Among 11 point defects in crystals that contain cadmium, one is sought whose substitution energy is −0.5 eV, within 0.1 eV. Each candidate is calculated in turn, using PBEsol in GPAW. The table below lists the change in volume per atom of each candidate. These values come from earlier calculations.

| candidate | crystal structure | defect | change in volume (%) |
|---|---|---|---|
| CdCu2SiSe4 | I-4 | Bi-doped, cell of 32 atoms | 2.500 |
| Cd4Te3Se | P-43m | Bi-doped, cell of 32 atoms | 1.383 |
| Cd3Hg3Te4S2 | Pm | Cl-doped, cell of 24 atoms | 0.076 |
| CdO | rock salt | P-doped, cell of 32 atoms | 3.301 |
| Cd2SnO4 | Pbam | Bi-doped, cell of 28 atoms | 2.336 |
| MgCd4Te2Se3 | Cm | Li-doped, cell of 30 atoms | −1.380 |
| LiCdC12 | P6/mmm | Pb-doped, cell of 56 atoms | −3.562 |
| Sc2CdS4 | spinel | Ca-doped, cell of 28 atoms | 1.827 |
| Cd3TeSeS | P3m1 | In-doped, cell of 36 atoms | 0.905 |
| Cd2SnTeSe2 | P3m1 | As-doped, cell of 24 atoms | −0.944 |
| CaCd2P2 | P-3m1 | Sn-doped, cell of 30 atoms | 2.149 |

Among point defects in crystals that contain cadmium, the change in volume per atom and the substitution energy mostly rise together. So a larger change in volume per atom points to a higher substitution energy. This guides the next choice. In-doped Cd3TeSeS is the first candidate. Its substitution energy is 0.7 eV. Since this is too high, Cl-doped Cd3Hg3Te4S2 is chosen next. Its change in volume per atom, 0.076 %, is smaller. It gives −0.4 eV. That matches the target. No further crystal needs to be checked.